For TiO2 (anatase), runs with PBEsol in the unnamed plane-wave code were used to locate the biaxial strain in the plane normal to [001] that gives a pressure of -2.8 GPa ± 0.7 GPa. Results exist for the settings -4.24, -3.66, +0.75 and +2.46 % only. Intermediate settings were not computed.

The run at +2.46 %, the first of the series, gives -4.8 GPa.

As stretching a crystal lowers the pressure in it, and the value obtained so far was too low, the search continued with -3.66 %. The result was 6.5 GPa.

On a straight line through the last two results, the target lies at approximately +1.38 %. At +0.75 %, the closest available setting, the value is -1.4 GPa.

For this entry no available setting is accepted. The target, -2.8 GPa, falls between the results at +0.75 % and +2.46 %, two neighbouring settings, and neither is within the tolerance. The closest value, -1.4 GPa, comes from +0.75 %. On a straight line between the two results the target corresponds to about +1.45 %.